# NbRu3 (Cu3Au type): finding the pressure that gives a wanted maximum zone-centre phonon frequency without LO shift

This entry tracks a search for the pressure that brings the maximum zone-centre phonon frequency without LO shift of NbRu3 (Cu3Au type) to 215 cm⁻¹, within 1 cm⁻¹, using PBEsol calculations in VASP. Bear in mind that we can only look at 0, 2.5, 5, 7.5 and 10 GPa, since those are the settings for which runs can be done here.

The search begins at 7.5 GPa, which gives 225 cm⁻¹.

The result lies above the target. To learn which way to move, a second run was made at 5 GPa, and it gives 220 cm⁻¹.

A straight-line estimate through the last two runs lands at about 2.5 GPa. Since 2.5 GPa is the nearest available setting, that was run next, giving 215 cm⁻¹.

That is close enough to the target of 215 cm⁻¹, and the search ends.